The aim is to find which of 11 crystals that contain tantalum has a band gap of 1.50 eV within 0.10 eV. Calculations with PBEsol in SIESTA 5.4.2 treat the candidates one after the other. We relax all crystal structures with PBE before these calculations.

For every candidate, the mean atomic mass is already known and appears in the table below.

```json
[
  {"candidate": "ScTaSn2O6", "structure": "P4/mmm", "mean atomic mass (u)": 55.9},
  {"candidate": "TiTaNbCo9", "structure": "P4mm", "mean atomic mass (u)": 71.0},
  {"candidate": "Li2TaNbO6", "structure": "C2", "mean atomic mass (u)": 38.4},
  {"candidate": "TaNb3C2N2", "structure": "Pmm2", "mean atomic mass (u)": 64.0},
  {"candidate": "TaNbO5", "structure": "P2/m", "mean atomic mass (u)": 50.6},
  {"candidate": "YTaO4", "structure": "P2_1", "mean atomic mass (u)": 55.6},
  {"candidate": "Na2TaNbO6", "structure": "R3", "mean atomic mass (u)": 41.6},
  {"candidate": "TaBiO4", "structure": "Cmmm", "mean atomic mass (u)": 75.7},
  {"candidate": "TaPbS2", "structure": "P6_3/mmc", "mean atomic mass (u)": 113.1},
  {"candidate": "Li2ScTaTe4", "structure": "P2/m", "mean atomic mass (u)": 93.8},
  {"candidate": "Sr2TaBiO6", "structure": "P4/mmm", "mean atomic mass (u)": 66.1}
]
```

The choice of candidates follows a trend seen in earlier results for crystals that contain tantalum. In these, a higher mean atomic mass usually comes with a smaller band gap.

The search begins with Na2TaNbO6, which yields 2.56 eV. The result lies above the target, which points to ScTaSn2O6 with its higher mean atomic mass of 55.9 u. It yields 1.53 eV. The value matches the target of 1.50 eV within the tolerance, so this crystal ends the search after two runs.